# Screening crystals of space group P4_2/mnm that contain oxygen by lattice parameter a

Here the question is which of 11 crystals of space group P4_2/mnm that contain oxygen reaches a lattice parameter a of 4.479 Å, within 0.010 Å. We answer it by calculating one candidate after another with PET-OMat-S in UPET 0.3.1. Each candidate's mean atomic mass is known in advance, as the following table shows.

```
candidate	mean atomic mass (u)
GeO2	34.9
Ta2MnO6	57.0
VO2	27.6
SiO2	20.0
PbO2	79.7
SnO2	50.2
CrO2	28.0
MoO2	42.6
Ta2ZnO6	58.1
Ta2VO6	56.5
MgTa2O6	53.6
```

Earlier results for crystals of space group P4_2/mnm that contain oxygen show that those with a higher mean atomic mass mostly have a larger lattice parameter a, and this guides the choice of the next candidate.

The search starts with SiO2, whose lattice parameter a comes out at 4.237 Å. That is too low, so the next candidate has a higher mean atomic mass: GeO2, at 34.9 u. It gives 4.491 Å. The linear estimate from the two latest results points to a mean atomic mass near 34.2 u. The closest remaining candidate is CrO2, at 28.0 u, which yields 4.475 Å. This crystal is the one the search looks for, so the search ends.